Question: which of 11 crystals that contain strontium reaches a band gap of 4.5 eV, within 0.2 eV? Candidates are taken one by one and calculated with revPBE+D3(BJ) in CP2K. All structures used here come from an earlier relaxation with PBEsol.

For every candidate the mean atomic mass is known in advance. It is given in the table below.

```
candidate   structure  mean atomic mass (u)
SrSO3          P2_1/m                    34
SrPBr            I4mm                    66
Sr3ZnHF7         Amm2                    39
Sr2SeSO6          P-1                    38
Sr2SeSO6           Pm                    38
Sr3MgHF7         Amm2                    35
BaSr3Si4N8         Cm                    39
SrSeO3         P2_1/m                    43
BaSr             Cmmm                   112
BaSrSi2N4      Cmc2_1                    42
SrSiN2           Cmce                    36
```

For crystals that contain strontium, earlier results suggest that mean atomic mass and band gap move in opposite directions: a higher mean atomic mass usually means a smaller band gap. This is how the candidates are chosen. For BaSr, the first candidate, the result is 0.0 eV. The value falls short, so the next choice is SrSeO3, with a lower mean atomic mass of 43 u. It comes out at 3.7 eV. The result is too low. We move to a crystal with a lower mean atomic mass, Sr3MgHF7 (35 u), which gives 4.6 eV. This crystal is the one that was looked for, so the search stops here.